Setting share of Ga replaced by Al to reach a chosen volume per atom in MgGa4CdO8 (F-43m)

The aim is to find the share of Ga replaced by Al at which MgGa4CdO8 (F-43m) attains a volume per atom of 10.59 Å³ (tolerance 0.05 Å³). Calculations with MACE-MPA-0+D3(BJ) in MACE are used to answer this. Calculations are available only at the following settings: 0, 25, 50, 75 and 100 %.

Starting at 75 %, the value obtained is 10.34 Å³. The value falls short of the target, and one run alone does not indicate the direction of change. A second run at 25 % yields 10.87 Å³. The straight line through the previous two results meets the target at about 51 %. Taking the nearest available setting, 50 %, the value obtained is 10.60 Å³. With this result inside the tolerance, the search stops.